Among 9 crystals that contain sulfur, one with a maximum atomic spin moment within 0.08 μB of 3.87 μB is sought. Calculations are performed with PBEsol in GPAW for a single candidate at a time. The mean nearest-neighbour distance of each candidate is known from earlier calculations and is listed below.

| candidate | structure | mean nearest-neighbour distance (Å) |
|---|---|---|
| Li2MnSnS4 | I-42m | 2.39 |
| Fe3SO6 | R3 | 1.76 |
| Cr2HgS4 | spinel | 2.40 |
| MnS2 | Fd-3m | 2.31 |
| Mn2SeS | R-3m | 2.54 |
| Co3Pb2S2 | R-3m | 2.31 |
| MnS2 | Pnma | 2.25 |
| MnCd2S3 | Imm2 | 2.42 |
| K2MnS2 | Ibam | 2.70 |

Among crystals that contain sulfur, a larger mean nearest-neighbour distance has in earlier results mostly gone with a larger maximum atomic spin moment, and the selection is guided accordingly.

The first calculation, for Fe3SO6, gives 3.55 μB. Since the result is too low, the search moves to a larger mean nearest-neighbour distance. The candidate MnS2 (Pnma), whose mean nearest-neighbour distance is 2.25 Å, gives 2.13 μB. With MnS2 (Pnma), the result moves in the opposite direction to that suggested by the rule of thumb. The mean nearest-neighbour distance is clearly not all that counts, and the search continues with the remaining candidates. As the result falls short of the target, the next candidate should have a larger mean nearest-neighbour distance. Mn2SeS, at 2.54 Å, is chosen and yields 3.91 μB. This result matches the target within the tolerance, so the crystal is the one being looked for. The search required three runs.